The share of Al replaced by In at which Al3BSb2As2 (Amm2) reaches a target volume per atom

We search for the share of Al replaced by In that sets the volume per atom of Al3BSb2As2 (Amm2) to 23.369 Å³ within 0.200 Å³. Each run uses r2SCAN in VASP. Calculations are available only at 0, 33.3, 66.7 and 100 %.

We begin with 33.3 %, which gives 24.681 Å³. The result lies above the target. A second run at 0 % is needed to find the direction. It yields 23.430 Å³. The target, 23.369 Å³, is thus met within the tolerance. In total the search took two runs.